**Identifying a crystal of specified transverse speed of sound among crystals of three elements**

Among 16 crystals of three elements, one with a transverse speed of sound within 0.100 km/s of 1.786 km/s is sought. Calculations are performed with SevenNet-0 in SevenNet 0.13.0 for a single candidate at a time.

The table below lists the volume per atom of the candidates, taken from earlier calculations.

| candidate | structure | volume per atom (Å³) |
|---|---|---|
| Fe3NiB4 | Pm | 7.93 |
| Rb2Cu3S4 | Fmmm | 24.04 |
| TiAl2Ir | I-4m2 | 14.94 |
| Zr3NbO8 | R-3m | 11.20 |
| MgGeN2 | I-42d | 12.07 |
| Fe7CoPt8 | Cmmm | 13.85 |
| CdPb3S4 | Pmmm | 25.52 |
| Al4BAs5 | Imm2 | 21.42 |
| Al5Ni3Cu2 | C2/m | 13.28 |
| Zn3HgO4 | P3m1 | 13.69 |
| Al2PN | P3m1 | 14.90 |
| AgAu3Pd2 | C2/m | 17.15 |
| Sr2I2O | Cmmm | 31.57 |
| Cu3AgPt | R3m | 14.18 |
| RbNiF3 | cubic perovskite | 14.17 |
| Li4FeF7 | F-43m | 12.57 |

In earlier results for crystals of three elements, the crystals with a larger volume per atom mostly have a lower transverse speed of sound. The search makes use of this.

Starting with MgGeN2, one obtains a transverse speed of sound of 4.101 km/s. As the result exceeds the target, the next candidate should have a larger volume per atom. CdPb3S4, at 25.52 Å³, is chosen and yields 1.819 km/s. This result matches the target within the tolerance, so the crystal is the one being looked for. The search required two runs.